## Pressure that gives ZrRuPb2O6 (Fm-3m) the wanted lattice parameter a

Calculations with r2SCAN in the unnamed plane-wave code are used to find a suitable pressure for ZrRuPb2O6 (Fm-3m). The target is a lattice parameter a of 8.079 Å. The tolerance is 0.006 Å. The available settings are limited to 0, 2, 4 and 8 GPa.

A first calculation is made at 0 GPa. It returns 8.096 Å.

The value so far is too high. Since pressure usually shortens the lattice parameters, the next setting is taken from the side this points to. That setting is 2 GPa. It gives 8.068 Å.

The search ends without a match. The settings 0 GPa and 2 GPa are adjacent, and their results bracket the target of 8.079 Å. Neither is close enough. The nearest result is 8.068 Å, from 2 GPa. Interpolating linearly between them gives about 1.2 GPa.